A target ionisation energy among films that contain scandium

Among 11 films that contain scandium, I looked for one with an ionisation energy of 3.856 eV, give or take 0.100 eV. Each candidate was calculated separately with LDA in CP2K. The crystal structures were relaxed beforehand with a different method, PBEsol. Earlier calculations give the following band gap for the candidates:

```
candidate       crystal structure    film  band gap (eV)
LaYSc2O6(010)                  Cm   3.5 Å           2.83
Sc2GaInN4(110)             P4/mmm   9.0 Å           0.19
Sc2InN3(110)               I4/mmm   6.8 Å           1.27
Sc2GaN3(001)               I4/mmm  19.7 Å           0.17
ScInO3(100)                  C2/m  17.2 Å           1.98
ScAlCu2O4(010)               C2/m   7.6 Å           1.95
ScAlGaN3(110)                I4mm   6.5 Å           1.49
ScP(110)                rock salt   3.7 Å           0.65
YScO3(11-20)                  R3c  11.1 Å           3.61
Sc3AlN4(010)                 C2/m   6.2 Å           0.92
Sc2Si2O7(110)                C2/m  15.2 Å           3.98
```

Looking at earlier results for films that contain scandium, those with a larger band gap tend to have a higher ionisation energy. I used that to pick candidates. I started with LaYSc2O6(010), which gives 5.549 eV. Since the result is above the target, I picked a crystal with a smaller band gap, Sc2InN3(110) with 1.27 eV, and got 4.463 eV. Drawing a straight line through the previous two points, the target should be near a band gap of 0.40 eV. The nearest remaining candidate is Sc2GaInN4(110), at 0.19 eV, which gives 4.365 eV. That's above the target. Next is Sc2GaN3(001), whose band gap is smaller at 0.17 eV, and it gives 3.878 eV. This crystal fits 3.856 eV, which means the search is over after four runs.